Which share of N replaced by As gives AlN (wurtzite) a mean nearest-neighbour distance of 1.93 Å? The tolerance is 0.02 Å. Runs with PBEsol in VASP 6.6.1 settle this. Each run must use one of the settings 0, 16.7, 66.7, 83.3 and 100 %.

Starting at 83.3 % gives a value of 2.22 Å. The value is too high. One run gives no direction. The second run, at 100 %, yields 2.46 Å. The last two runs define a straight line. It meets the target at about 63 %. At 66.7 %, the nearest setting, the value is 2.10 Å. The trend is right but incomplete. The run at 0 %, further along, gives 1.89 Å. A straight line through the two latest points reaches the target at roughly 13 %. The setting 16.7 % comes closest. The run there gives 1.94 Å. The tolerance is met. The search is complete after five runs.

Table of runs, in order of calculation:

| share replaced (%) | mean nearest-neighbour distance (Å) |
|---|---|
| 83.3 | 2.22 |
| 100 | 2.46 |
| 66.7 | 2.10 |
| 0 | 1.89 |
| 16.7 | 1.94 |